The question here is at which share of Nb replaced by W the density of TaNbC2 (P-6m2) reaches 13.645 g/cm³, within 0.200 g/cm³. We answer it with LDA calculations in VASP. The choice is limited to 0, 33.3, 66.7 and 100 %. Runs at other settings are not possible.

Our starting point is 33.3 %, which gives 12.388 g/cm³. This is too low, and one run does not tell us which way to go, so a second run is made at 100 %. It gives 15.153 g/cm³.

The last two points, joined by a straight line, suggest about 64 %. We take the nearest available setting, 66.7 %, which gives 13.754 g/cm³. That is close enough to the target of 13.645 g/cm³, and the search stops after three runs.